**Transverse strain of Ca3Cu2Cl2O4 (I4/mmm) and the strain along [001] under uniaxial stress required for a given value**

This entry determines, by calculations with r2SCAN in the unnamed plane-wave code, the strain along [001] under uniaxial stress that brings the transverse strain of Ca3Cu2Cl2O4 (I4/mmm) to 0.125 % within 0.020 %. Calculations are available at the following settings only: -2.4, -1.2, +1.2 and +2.4 %.

Starting at -2.4 %, one obtains 0.263 %. The search has so far produced a value that is too high. Because a crystal that is stretched in one direction usually shrinks across it, it proceeds to +1.2 %, where the result is -0.119 %. A linear estimate from the last two results places the target near -1.1 %. The closest setting that can be used is -1.2 %, which yields 0.123 %. The result meets the target within the tolerance, and the search stops here, after three runs.